The task: find, among 9 films that contain strontium, a crystal whose ionisation energy equals 5.54 eV to within 0.08 eV. r2SCAN+D3(BJ) calculations in the unnamed code handle one candidate at a time. For each candidate, the table gives the band gap known from earlier calculations.

| candidate | crystal structure | film | band gap (eV) |
|---|---|---|---|
| RbSrCO3F(11-20) | P-6m2 | 10.5 Å | 4.322 |
| SrCaSbI(110) | P4/mmm | 13.2 Å | 0.710 |
| SrCaO4(100) | I422 | 12.1 Å | 2.929 |
| SrO2(100) | Cmcm | 10.3 Å | 3.017 |
| Sr2SnO4(110) | Cmce | 10.4 Å | 2.740 |
| Sr5TeSe4(001) | I4/m | 12.6 Å | 2.581 |
| SrAgBiSe3(010) | P2_1/m | 6.3 Å | 1.072 |
| Sr2HfSnO6(100) | I4/m | 5.6 Å | 3.562 |
| Sr2N(11-20) | R-3m | 7.6 Å | 0.169 |

To choose candidates, we use a trend from earlier results: among films that contain strontium, a larger band gap mostly comes with a higher ionisation energy.

We start with SrO2(100), which gives 4.27 eV. That is too low, so we take a crystal with a larger band gap: RbSrCO3F(11-20), with 4.322 eV. It gives 5.55 eV. With this the target 5.54 eV is reached, and this crystal is our answer. The search uses two runs.